For NiAs (NiAs type), the pressure is sought at which the lattice parameter a equals 3.6092 Å within 0.0030 Å. The search uses PBEsol as implemented in Quantum ESPRESSO 7.5. Runs may be carried out at 0, 2.5, 5, 7.5 and 10 GPa, and at no other settings.

The search begins at 2.5 GPa, where the value is 3.5884 Å. It is known that pressure usually shortens the lattice parameters. With the present value too low, the search therefore moves to 0 GPa, which returns 3.6072 Å. The search therefore stops at 0 GPa, where the value of 3.6072 Å meets the target of 3.6092 Å. In all, two runs were needed.